**Biaxial strain in its plane as a control parameter for the mean nearest-neighbour distance of Mo3Se2S4 (single layer)**

Calculations with LDA in the unnamed code are used to locate the biaxial strain in its plane at which Mo3Se2S4 (single layer) has a mean nearest-neighbour distance of 2.4075 Å, within 0.0006 Å. Calculations are available only at -1, -0.5, 0, +0.5 and +1 %.

The first run, at +1 %, gives 2.4093 Å.

So far the value is too high. It is known that stretching a crystal usually moves its atoms apart. The next run accordingly used 0 % and obtained 2.4031 Å.

A straight line through the last two runs reaches the target at about +0.71 %. The nearest available setting is +0.5 %, which gives 2.4061 Å.

The neighbouring settings +0.5 % and +1 % give results on either side of 2.4075 Å, both outside the tolerance. No setting in the search satisfies it. The best available is +0.5 %, with 2.4061 Å, while a linear estimate puts the target at about +0.72 %.